### Screening of crystals that contain tantalum for a target effective electron mass

It is to be found which of 14 crystals that contain tantalum reaches an effective electron mass of 3.0 mₑ to within 0.1 mₑ. For this, PBE calculations in Quantum ESPRESSO are run on one candidate at a time. For each candidate, the band gap has been determined in earlier calculations. These values are collected in the table below.

```json
[
  {"candidate": "KNaTa2O6", "structure": "R3", "band gap (eV)": 4.51},
  {"candidate": "SrLi2TaNbO7", "structure": "I4mm", "band gap (eV)": 1.62},
  {"candidate": "LaTaPb2O6", "structure": "C2/m", "band gap (eV)": 2.03},
  {"candidate": "Y2TaNbO8", "structure": "C2", "band gap (eV)": 3.68},
  {"candidate": "TaNbSe5", "structure": "Pmn2_1", "band gap (eV)": 0.67},
  {"candidate": "K2TaNbO6", "structure": "R3m", "band gap (eV)": 2.30},
  {"candidate": "KTaO3", "structure": "cubic perovskite", "band gap (eV)": 2.16},
  {"candidate": "LiTa2AgO6", "structure": "R32", "band gap (eV)": 2.09},
  {"candidate": "Sc2TaNbO8", "structure": "C2", "band gap (eV)": 3.33},
  {"candidate": "NaLiTa2O6", "structure": "Amm2", "band gap (eV)": 2.62},
  {"candidate": "ScTaPb2O6", "structure": "Pmm2", "band gap (eV)": 2.56},
  {"candidate": "KLiTa2O6", "structure": "R3m", "band gap (eV)": 2.70},
  {"candidate": "Li2TaSbO6", "structure": "R-3", "band gap (eV)": 2.94},
  {"candidate": "YTaO4", "structure": "P2_1", "band gap (eV)": 3.24}
]
```

For crystals that contain tantalum, it is known from earlier results that a larger band gap mostly goes with a larger effective electron mass. Candidates are chosen with this in mind.

A first calculation was made for NaLiTa2O6, giving 0.5 mₑ.

The value is too low. The search moves to a larger band gap. For KNaTa2O6, with 4.51 eV, the result is 2.9 mₑ.

This crystal is therefore taken to be the one sought, and the search is concluded after two runs.